Effect of biaxial strain in the (110) plane on the reflectance at 589 nm of GaCuSe2 (I-42d)

At which biaxial strain in the (110) plane does the reflectance at 589 nm of GaCuSe2 (I-42d) reach 33.68 %, within 0.10 %? Calculations with PBEsol in GPAW 26.7.0 answer this. Values are available at -1.6, -0.8, 0, +0.8 and +1.6 %. Other settings have no entries.

The search begins at -0.8 %, with a result of 34.51 %. The result is above the target. A second run at +0.8 % shows the direction. It gives 33.16 %.

A linear estimate places the target at about +0.18 %. So the next run is at 0 %, which gives 33.66 %. The result is within the tolerance, so no further run is needed.

Each run described above appears in the table below, in order.

```
strain (%)  reflectance at 589 nm (%)
-0.8                            34.51
0.8                             33.16
0                               33.66
```